Which of 13 crystals that contain caesium has an effective electron mass of 0.29 mₑ, within 0.01 mₑ? To find out, I calculated the effective electron mass for one candidate at a time. I used PBE+D3 in CP2K.

The next table shows one value per candidate. It is the band gap, taken from earlier calculations.

| candidate | band gap (eV) |
|---|---|
| Cs2GeSnCl6 (P4/mmm) | 0.659 |
| Cs2GeSnBrCl5 (Pmmm) | 0.645 |
| Cs2Pb2I3Br2Cl (Fmmm) | 1.302 |
| CsCdBr3 (cubic perovskite) | 0.699 |
| Cs3HI2 (P4/mmm) | 2.880 |
| CsPbI3 (cubic perovskite) | 1.086 |
| CsGeI3 (cubic perovskite) | 0.370 |
| Cs2BaPbBr6 (P4/mmm) | 2.255 |
| Cs2ClF (R-3m) | 4.834 |
| Cs2BaPbCl6 (P4/mmm) | 2.721 |
| Cs2AgSbBr6 (Fm-3m) | 0.888 |
| CsRb3Br2Cl2 (I4/mmm) | 4.368 |
| Cs2GeSnBr4Cl2 (Pmmm) | 0.377 |

Among crystals that contain caesium, a larger band gap mostly goes with a larger effective electron mass. This is known from earlier results. It helps us choose the next candidate. First, Cs2GeSnBr4Cl2 is calculated. The result is 0.18 mₑ. This is too low. The next choice is Cs2Pb2I3Br2Cl, which has a larger band gap of 1.302 eV. Its result is 0.15 mₑ. For Cs2Pb2I3Br2Cl, the value went further from the target. This does not fit the rule of thumb. The band gap alone does not decide the result. I continued the search. Since the value is too low, the search moves to a larger band gap. The next candidate is Cs3HI2, with 2.880 eV. It gives 0.54 mₑ. A linear estimate from the last two results gives a band gap of about 1.868 eV. The closest remaining candidate is Cs2BaPbBr6, at 2.255 eV. Its result is 0.29 mₑ. This crystal meets the target. No further candidates need to be checked.